The question is which of 11 crystals that contain fluorine has a bulk modulus of 77 GPa, within 3 GPa. I calculated the bulk modulus one candidate at a time with PBEsol in VASP. Here is the volume per atom for each candidate, taken from earlier calculations:

```
candidate         structure  volume per atom (Å³)
BaCuF3     cubic perovskite                14.715
Cs2NaScF6             Fm-3m                16.986
RbCuF3     cubic perovskite                13.364
NaPF6                 Fm-3m                14.941
NaCdF3     cubic perovskite                16.659
Cs4HF3                Pm-3m                27.034
Tl2SiF6               Fm-3m                16.457
Ca3CdF8               Pm-3m                13.279
CaCd3F8               Pm-3m                13.163
MgMnF4                 Cmmm                11.962
RbKAlAgF6             F-43m                14.899
```

For crystals that contain fluorine, earlier results show that those with a larger volume per atom mostly have a lower bulk modulus, so I used that to guide the choice.

1. The first run, on Cs2NaScF6, gives 40 GPa.
2. To bring the value up, MgMnF4 is chosen for its smaller volume per atom (11.962 Å³). Result: 99 GPa.
3. The straight line through the last two points hits the target around a volume per atom of 13.835 Å³. RbCuF3 is closest among the rest, with 13.364 Å³, and gives 83 GPa.
4. Since the value is too high, the next choice is BaCuF3, whose volume per atom is larger at 14.715 Å³. The result is 78 GPa.

This is the one, and the search ends here.